### Picking a crystal from films with (010) faces to match a set density of states near the Fermi level

Question: which of these 10 films with (010) faces reaches a density of states near the Fermi level of 0.43 states/eV per atom, within 0.03 states/eV per atom? I answer it by calculating candidates one by one with PBE in VASP 6.6.1. I start from the mean nearest-neighbour distances found in earlier calculations, listed here for each candidate.

| candidate | crystal structure | film | mean nearest-neighbour distance (Å) |
|---|---|---|---|
| Ta2NbCN2(010) | Amm2 | 13.8 Å | 2.07 |
| W2Mo(010) | Fmmm | 11.3 Å | 2.69 |
| NbW2(010) | Fmmm | 4.6 Å | 2.64 |
| YbZrSi2(010) | Amm2 | 8.2 Å | 2.64 |
| TaW(010) | Imma | 6.8 Å | 2.75 |
| NiPtGe2(010) | P2_1/m | 5.5 Å | 2.39 |
| Al2CoNi2(010) | Imm2 | 7.0 Å | 2.42 |
| TaNbW2(010) | – | 9 Å, Nb at the surface | 2.74 |
| Ni2SiGe(010) | P2_1/m | 6.8 Å | 2.28 |
| TiVSi4(010) | Amm2 | 7.0 Å | 2.45 |

Earlier results for films with (010) faces show that those with a larger mean nearest-neighbour distance mostly have a higher density of states near the Fermi level. I use this to choose the next candidate.

My first choice is W2Mo(010), which gives 0.73 states/eV per atom. The value is too high, so the next candidate is TiVSi4(010), with a smaller mean nearest-neighbour distance of 2.45 Å. It yields 0.55 states/eV per atom. I draw a straight line through the last two results. It meets the target at a mean nearest-neighbour distance near 2.29 Å, so I take Ni2SiGe(010), with 2.28 Å, and get 0.44 states/eV per atom. That matches the target of 0.43 states/eV per atom within the tolerance, so I stop here.